# Target band gap in crystals of space group P3m1 that contain nitrogen: a candidate search

The question is which of 10 crystals of space group P3m1 that contain nitrogen has a band gap of 2.24 eV, within 0.10 eV. The band gap is calculated for one candidate at a time with G0W0@PBEsol in VASP 6.6.1. Prior to these calculations, the geometries were relaxed using another method, PBEsol.

Values of mean atomic mass are known in advance for all candidates and are shown below.

| candidate | mean atomic mass (u) |
|---|---|
| In2BN3 | 47.08 |
| MgGeN2 | 31.24 |
| ScAlGaN3 | 30.61 |
| ScInBN3 | 35.43 |
| ScBN2 | 20.95 |
| ScAlIn2N4 | 44.70 |
| Sc2AlGaN4 | 30.33 |
| AlBN2 | 16.45 |
| YAl2N3 | 30.82 |
| YAl2InN4 | 39.21 |

Earlier results for crystals of space group P3m1 that contain nitrogen indicate that those with a higher mean atomic mass mostly have a smaller band gap, and the choice was guided by this. ScBN2 was calculated first and gives 2.95 eV. To bring the result down, ScAlGaN3 was tried, having a higher mean atomic mass of 30.61 u. It gives 2.62 eV. A straight line through the last two results puts the target at a mean atomic mass of about 41.73 u. Of the remaining candidates, YAl2InN4 comes nearest (39.21 u), and it gives 2.25 eV. This crystal meets the tolerance and is the one that was looked for.